The biaxial strain in the (11-20) plane at which the density of AlB3N4 (P3m1) equals 3.21 g/cm³, to within 0.01 g/cm³, is found by calculations in tblite with GFN1-xTB. Only the following settings are available for calculation: -2, -1, 0, +1 and +2 %.

At 0 %, the first run yields 3.31 g/cm³. The value so far is too high. Since stretching a crystal usually lowers its density, the next run uses +1 %. It gives 3.26 g/cm³.

Fitting a straight line to the last two runs gives roughly +2.0 %. The closest setting is +2 %, where the value is 3.21 g/cm³. The deviation from the target 3.21 g/cm³ is within the tolerance. The search ends here.

For reference, the runs are tabulated here in the order in which they were carried out.

```json
[
  {"strain (%)": 0, "density (g/cm³)": 3.31},
  {"strain (%)": 1, "density (g/cm³)": 3.26},
  {"strain (%)": 2, "density (g/cm³)": 3.21}
]
```